**Finding the biaxial strain in the (0001) plane that gives MgZnO2 (R-3m) a chosen density**

For MgZnO2 (R-3m), the density depends on the biaxial strain in the (0001) plane. The search seeks a density of 5.30 g/cm³, within 0.01 g/cm³. The calculations use CP2K with PBEsol. The possible settings are -1.5, -0.75, 0, +0.75 and +1.5 %. Values between them were not calculated.

A first calculation at −0.75 % yields 5.24 g/cm³.

The last result was too low. In general, stretching a crystal usually lowers its density. This led to −1.5 % as the next setting, with a result of 5.30 g/cm³.

This is within the tolerance, and the search ended.